# Setting the density of CuAuSn2 (Pmma) by variation of strain along [010] under uniaxial stress

The question addressed was at what strain along [010] under uniaxial stress the density of CuAuSn2 (Pmma) would be 9.637 g/cm³, with a tolerance of 0.006 g/cm³. It was answered by a series of SevenNet-0 calculations in SevenNet 0.13.0. Only the settings -3, -1.5, 0, +1.5 and +3 % were accessible to the calculations.

Starting at −1.5 %, the calculation gave a value of 9.602 g/cm³.

The current value was too low, and because stretching a crystal usually lowers its density, the search turned to the side this implied. At −3 % the result was 9.639 g/cm³.

The value was within the tolerance, so the search concluded after two runs.